### The mean nearest-neighbour distance of crystals of space group Cc that contain silicon and a search for a target value

Among 10 crystals of space group Cc that contain silicon, I look for one with a mean nearest-neighbour distance of 2.44 Å, allowing 0.03 Å either way. Each candidate is calculated separately with PET-OMat-S in UPET.

For every candidate I already know the mean atomic mass, as the following table shows.

```
candidate  mean atomic mass (u)
YZnSiN3                    37.4
Cu2SiSe3                   65.3
SiGeSnS6                   45.8
HfSi2N4                    41.5
NiPtSi2                    77.5
PdPtSi2                    89.4
SiGeN2O                    28.9
ZnInSiN3                   41.7
ZrHfSi3                    70.8
Si2Ge3Sn                   65.5
```

Within crystals of space group Cc that contain silicon, the earlier data show that a higher mean atomic mass usually means a larger mean nearest-neighbour distance. This guides which crystal I look at next.

For ZrHfSi3, the first crystal I calculate, the result is 2.59 Å. To bring the value down, I go to a crystal with a lower mean atomic mass: Cu2SiSe3 (65.3 u). It gives 2.35 Å. The linear estimate from the last two results is a mean atomic mass of about 67.4 u. Among the remaining crystals, Si2Ge3Sn with 65.5 u is nearest, and its result is 2.46 Å. This is the crystal I was looking for, so the search ends here.